At which biaxial strain in the (11-20) plane does the in-plane stress of MgGeO3 (R32) reach −6.9 GPa, within 0.6 GPa? Calculations with r2SCAN in VASP answer this. Calculations are available only at -1.6, -0.8, +0.8 and +1.6 %.

A first run at +0.8 % yields 3.0 GPa. So far the result is too high, and more stretching needs more tensile stress. The search therefore continues with −1.6 %, giving −6.7 GPa. The result is within the tolerance, and no further run is needed.